This section records a search for the pressure at which the mean nearest-neighbour distance of Ir2Si (P6_3/mmc) equals 2.4453 Å to within 0.0020 Å. All runs used LDA in SIESTA. Calculations are possible at 0, 5, 10 and 20 GPa only, and at no other setting.

My first run was at 0 GPa, and the result is 2.4924 Å. The current value is too high. From physics, pressure usually brings the atoms closer together. The next setting is therefore 5 GPa, and there the value is 2.4801 Å.

Taking the last two runs and joining them by a straight line gives about 19.1 GPa for the target. Running 20 GPa, the closest available, gives 2.4466 Å. With this result the search is finished, after three runs in total.